At what pressure does the band gap of AlGaAg2O4 (C2/m) reach 1.91 eV, to within 0.03 eV? We answer this with HSE06@PBE calculations in GPAW. We take the structures as relaxed with PBEsol, a separate method from the one behind the tabulated values. Since calculations could be done at 0, 5, 10, 15 and 20 GPa only, the question must be answered among these values.

At 0 GPa, the starting point, the result is 1.64 eV. The first run used a setting at the end of the available range, and its result was too low. Only settings on one side therefore remain, and the next to try is 10 GPa, which gives 1.92 eV.

We have thus reached 1.91 eV within the tolerance, and the search finishes here. Interpolation between the calculated points puts the setting for exactly 1.91 eV at about 9.64 GPa.